### Strain along [001] under uniaxial stress as a handle on the band gap of Ba2ZrPbO6 (P4/mmm)

The question is at which strain along [001] under uniaxial stress the band gap of Ba2ZrPbO6 (P4/mmm) reaches 0.324 eV, within 0.020 eV. I answered it with PBEsol calculations in VASP 6.6.1. Keep in mind that runs are only possible at -1, 0, +1 and +2 %, so the answer has to be one of those settings.

The first setting tried is 0 %, which gives 0.564 eV. Too high. With only one point it isn't clear which way to move, so I tried +1 % next and got 0.457 eV. The linear estimate from the last two runs is about +2.2 %. I used the nearest available setting, +2 %, and got 0.336 eV. That sits within the tolerance of the target, so no further runs are needed. Total: three runs.

Here are all the runs described above, in the order I ran them:

```
strain (%)  band gap (eV)
0                   0.564
1                   0.457
2                   0.336
```